For TaAl3 (I4/mmm), the task is to locate the pressure that gives a mean nearest-neighbour distance of 2.710 Å, with a tolerance of 0.005 Å. The runs are done with vdW-DF-C09 in SIESTA 5.4.2. The calculations can only be run at the following settings: 0, 4, 8 and 16 GPa.

Our first run is at 0 GPa. It gives 2.719 Å. Our current result is too high. We know from physics that pressure usually brings the atoms closer together. This points to 4 GPa as the next setting, and the calculation gives 2.694 Å. Since 0 GPa and 4 GPa are adjacent settings and the target of 2.710 Å lies between their results, the search cannot be refined any further. Neither result is within the tolerance. We report 0 GPa as the closer one, with 2.719 Å. Drawing a straight line between the two results, the target would be reached at about 1.4 GPa.